# A search among crystals that contain nickel for a given Debye temperature

Among 10 crystals that contain nickel, a crystal is sought whose Debye temperature lies within 5 K of 359 K. The Debye temperature is obtained candidate by candidate from PET-OMat-S calculations in UPET 0.3.1.

For all candidates the mean atomic mass is available in advance. The values are as follows.

| candidate | mean atomic mass (u) |
|---|---|
| BaNi3O4 (Cmmm) | 47.2 |
| MnNi2Cu2 (I4/mmm) | 59.9 |
| CoNi2Pt2 (R3m) | 113.3 |
| Mn2FeNi4Pt (Pmm2) | 74.4 |
| Fe4CoNi5 (P4/mmm) | 57.6 |
| Fe4NiCu2Pt (Amm2) | 75.5 |
| Ni2Pt6Si3Ge (Pm) | 120.4 |
| MnFeNi2 (Imm2) | 57.0 |
| MnFe2Co2Ni7 (Pmmm) | 57.9 |
| Co3Ni2Si10 (C2/m) | 38.3 |

Earlier results for crystals that contain nickel show that those with a higher mean atomic mass mostly have a lower Debye temperature, and this guides the choice of candidates.

The first candidate is Fe4NiCu2Pt, whose Debye temperature comes out as 367 K. Since the value exceeds the target, the next candidate was chosen with a higher mean atomic mass. This is CoNi2Pt2, at 113.3 u, and the result was 362 K. This crystal is therefore the one sought, and the search is concluded after two runs.